Calculations with PBE in GPAW 26.7.0 were used to find the biaxial strain in the (110) plane that brings the minimum direct gap of RbF (rock salt) to 5.665 eV within 0.006 eV. The computed settings are restricted to -3, -2, -1 and 0 %.

The search starts at 0 %, with a result of 5.554 eV. An end setting was used first and its value is too low. Only one side is left to search, and -2 % comes next, with 5.633 eV. Drawing a straight line through the last two points places the target at about -2.8 %. The run at -3 %, the nearest available setting, gives 5.666 eV. This value lies within the tolerance of the target, and the search stops here.